The volume per atom of Ga2Cd3Pt3 (Pmm2) should come to 15.41 Å³, within 0.10 Å³. I search over the pressure, with PBEsol in GPAW. My choice is limited to 0, 4, 8 and 16 GPa.

The first run, at 8 GPa, gives 15.70 Å³. So far the result is too high. I know that pressure lowers the volume per atom. That points to 16 GPa, and there I got 15.07 Å³. I found no setting within the tolerance. Between the neighbours 8 GPa and 16 GPa the result passes 15.41 Å³, at about 11.7 GPa if I draw a straight line. The nearer of the two is 8 GPa, with 15.70 Å³.